The aim is to find the pressure at which the band gap of CaS (rock salt) equals 2.734 eV to within 0.005 eV. Calculations were performed with r2SCAN in GPAW. Calculations are available only at 0, 1, 2 and 3 GPa.

Starting at 2 GPa, the calculation gives 2.766 eV. The value is too high. To determine the direction of change, a second run at 0 GPa was made, which gives 2.836 eV.

A linear estimate based on the last two runs gives about 2.9 GPa. Of the available settings, 3 GPa is closest. It yields 2.731 eV. With this result inside the tolerance, the search is complete. It required three runs.

The complete set of runs, in the order performed, is given in the following table.

| pressure (GPa) | band gap (eV) |
|---|---|
| 2 | 2.766 |
| 0 | 2.836 |
| 3 | 2.731 |